### Selection by band gap among crystals that contain silicon

The band gap of 9 crystals that contain silicon is calculated one candidate at a time, with r2SCAN in VASP 6.6.1, until one comes within 0.2 eV of 4.0 eV. The crystal structures were relaxed beforehand with PBEsol, a different method from the one used for these values. For each candidate, the mean atomic mass is known in advance. The values are:

| candidate | mean atomic mass (u) |
|---|---|
| Zn2SiO4 (spinel) | 31.83 |
| Cd4SiSnO8 (I-4) | 51.74 |
| Mg2TiSiO6 (R3) | 22.06 |
| HfNb3Si4 (Pm) | 71.19 |
| Ti3Nb3Si2C4 (P3m1) | 43.88 |
| Pt4SiGe (C2/m) | 146.84 |
| ZrSiO4 (I4_1/a) | 30.55 |
| ZrSiO4 (P321) | 30.55 |
| Ti7CoSi8 (Pm) | 38.67 |

Previous results for crystals that contain silicon show mean atomic mass and band gap varying in opposite directions in most cases, those with a higher mean atomic mass having a smaller band gap. This was used to direct the search.

The first calculation, for Zn2SiO4, yields a band gap of 3.3 eV. The result lies below the target, so Mg2TiSiO6, whose mean atomic mass is lower at 22.06 u, is calculated next. It yields 3.9 eV. As the result lies within the tolerance, the search ended with this crystal.